At which biaxial strain in the (0001) plane does the in-plane stress of Si5Sn (P3m1) reach −1.926 GPa, within 0.400 GPa? Calculations with PBEsol in GPAW answer this. No setting other than -2.4, -1.2, +1.2 and +2.4 % can be run.

Starting at +1.2 %, we obtain 2.086 GPa. So far the result is too high, and more stretching needs more tensile stress. The search therefore moves to −1.2 %, with −2.117 GPa.

That matches −1.926 GPa within tolerance, so the search stops here, after two runs. By interpolation, the value −1.926 GPa itself lies at about −1.09 %.